Hunting through crystals that contain tantalum for a target maximum zone-centre phonon frequency without LO shift

My aim was a crystal with a maximum zone-centre phonon frequency without LO shift of 697 cm⁻¹, within 20 cm⁻¹, chosen from 9 crystals that contain tantalum. I calculated each candidate's maximum zone-centre phonon frequency without LO shift in turn with MACE-MPA-0 in MACE.

The table below lists the mean nearest-neighbour distance for every candidate, taken from earlier calculations.

| candidate | structure | mean nearest-neighbour distance (Å) |
|---|---|---|
| Ta2Al9W | Fmmm | 2.6410 |
| TaP | WC type | 2.5170 |
| K2TaBiO6 | Amm2 | 2.1651 |
| TaNb4CrN6 | P3m1 | 2.2001 |
| YTiTa2O8 | C2 | 1.9796 |
| TaNbC | P-3m1 | 2.1959 |
| LaTaTe4 | Cmc2_1 | 2.8263 |
| Ta2W3 | C2/m | 2.7432 |
| TiTaMoC3 | P3m1 | 2.1814 |

Among crystals that contain tantalum, earlier results suggest that a larger mean nearest-neighbour distance mostly goes with a lower maximum zone-centre phonon frequency without LO shift. That gave me a way to choose.

1. First up is Ta2W3, with a maximum zone-centre phonon frequency without LO shift of 178 cm⁻¹.
2. The value is too low, so the next candidate has a smaller mean nearest-neighbour distance: K2TaBiO6, at 2.1651 Å, giving 695 cm⁻¹.

This crystal fits the target of 697 cm⁻¹, and I stopped there after two runs.